To find out which strain along [11-20] under uniaxial stress gives K2SnAs2S6 (P-3) a volume per atom of 26.971 Å³, within 0.020 Å³, we carry out a series of PET-OMat-S calculations in UPET. Calculations are available only at the following settings: -1.5, -0.75, 0, +0.75 and +1.5 %.

We begin at 0 % and obtain 26.770 Å³. The value so far is too low. Since stretching a crystal usually gives it more volume, the next setting to try is +1.5 %, which gives 26.961 Å³. Since this agrees with 26.971 Å³ within the tolerance, the search is complete after two runs.